### Finding a match for a given transverse speed of sound in crystals of space group Amm2

Which of these 10 crystals of space group Amm2 has a transverse speed of sound of 3.85 km/s, within 0.08 km/s? We calculate the transverse speed of sound one candidate at a time, using SevenNet-0 in SevenNet.

Volume per atom for each candidate, known from earlier calculations:

\begin{tabular}{lr}
\hline
candidate & volume per atom (Å³) \\
\hline
NiCu2Sn & 13.8 \\
Ta2NbN3 & 11.0 \\
Ti2TaPd3Si3 & 15.1 \\
TaW3Mo2 & 16.4 \\
Nb3Mo2C2N3 & 11.0 \\
Ca8BiSb3O2 & 26.3 \\
K2CuAuO4 & 19.4 \\
KTiSn2O6 & 19.8 \\
TiTaNbCo9 & 11.9 \\
Li8TiGeO8 & 10.1 \\
\hline
\end{tabular}

In earlier results for crystals of space group Amm2, volume per atom and transverse speed of sound mostly move in opposite directions. A larger volume per atom points to a lower transverse speed of sound. The next candidate is picked on that basis.

1. Ca8BiSb3O2 is calculated first and gives 2.30 km/s.
2. The value falls short. A crystal with a smaller volume per atom should help. TaW3Mo2, at 16.4 Å³, gives 1.45 km/s.
3. The run on TaW3Mo2 did not follow the volume per atom trend. The result moved away from the target. The search goes on. To bring the value up, the next candidate has a smaller volume per atom: Li8TiGeO8 (10.1 Å³). It returns 3.84 km/s.

This is the crystal in question, and the search is done.